Target: a band gap of 4.58 eV for TaGaO4 (Cmc2_1), within 0.02 eV. The setting varied is biaxial strain in the (010) plane, and the band gap is calculated with GLLB-SC using GPAW. All geometries come from an earlier relaxation with PBE. Runs are available only at -2, -1, 0, +1 and +2 %.

Starting at 0 % yields 4.43 eV.

That is too low, and one run does not show which way to go. A second run at +2 % gives 4.58 eV.

The result meets the target (4.58 eV) within tolerance. Search complete.